# Crystals of space group F-43m with a desired effective electron mass

This search identifies, among 12 crystals of space group F-43m, a crystal whose effective electron mass equals 0.220 mₑ within 0.030 mₑ, calculating one candidate at a time (PBE, CP2K). Structures were relaxed beforehand with PBEsol. Previously calculated minimum direct gaps of the candidates are given below.

\begin{tabular}{lr}
\hline
candidate & minimum direct gap (eV) \\
\hline
KLaNbBiO6 & 1.657 \\
BaMgHfTiO6 & 1.566 \\
Li5SbO & 0.819 \\
Li5AsO & 0.419 \\
ZnIn4CdO8 & 1.210 \\
SrLiHfBiO6 & 1.753 \\
ZnGa4CdO8 & 2.098 \\
KLaZrHfO6 & 2.905 \\
BaHfTiSnO6 & 2.529 \\
CsRbNiF6 & 1.911 \\
MgIn4CdO8 & 1.480 \\
ZrSiO4 & 4.894 \\
\hline
\end{tabular}

Earlier results show that crystals of space group F-43m with a larger minimum direct gap mostly have a larger effective electron mass. The selection follows this trend.

The first candidate, ZrSiO4, gives 0.664 mₑ.

To lower the result, the next candidate has a smaller minimum direct gap: KLaZrHfO6 at 2.905 eV, yielding 0.458 mₑ.

A straight line through the last two results puts the target at a minimum direct gap of about 0.607 eV. Of the remaining candidates, Li5AsO (0.419 eV) comes nearest and gives 0.080 mₑ.

Joining the last two results by a straight line gives a minimum direct gap of about 1.340 eV for the target. ZnIn4CdO8, with 1.210 eV, is nearest and gives 0.175 mₑ.

Linear estimation suggests a minimum direct gap of about 1.585 eV. Among those left, BaMgHfTiO6 (1.566 eV) is closest, with a result of 0.352 mₑ.

A linear estimate places the target near a minimum direct gap of 1.301 eV. The closest remaining candidate, MgIn4CdO8 at 1.480 eV, yields 0.201 mₑ.

With this result, the crystal matching 0.220 mₑ is found.